# Selection of a crystal with a given isotopically pure lattice thermal conductivity at 300 K from crystals that contain cobalt

Among 8 crystals that contain cobalt, one with an isotopically pure lattice thermal conductivity at 300 K of 34.0 W/(m K) ± 0.5 W/(m K) is to be found. PBEsol calculations in VASP are made for one candidate at a time.

From earlier calculations, the following values of Debye temperature are available for the candidates:

| candidate | structure | elastic Debye temperature (K) |
|---|---|---|
| ZrCoSb | half-Heusler | 403 |
| TiCoAs | half-Heusler | 507 |
| TiCoBi | half-Heusler | 314 |
| ZrCoBi | half-Heusler | 321 |
| TaCoSn | half-Heusler | 364 |
| NaCoO2 | R-3m | 672 |
| ZrCoAs | half-Heusler | 445 |
| TiCoSb | half-Heusler | 425 |

Among crystals that contain cobalt, a higher Debye temperature has mostly been found together with a higher isotopically pure lattice thermal conductivity at 300 K in earlier results. The choice of the next candidate was guided by this.

1. A first calculation for ZrCoAs yields 23.0 W/(m K).
2. Too low a value is found, so the search moves to a higher Debye temperature. For NaCoO2, with 672 K, 35.1 W/(m K) is obtained.
3. Too high a value is found, so the search moves to a lower Debye temperature. For TiCoAs, with 507 K, 33.8 W/(m K) is obtained.

With this, the sought crystal is found, and no further candidates were calculated.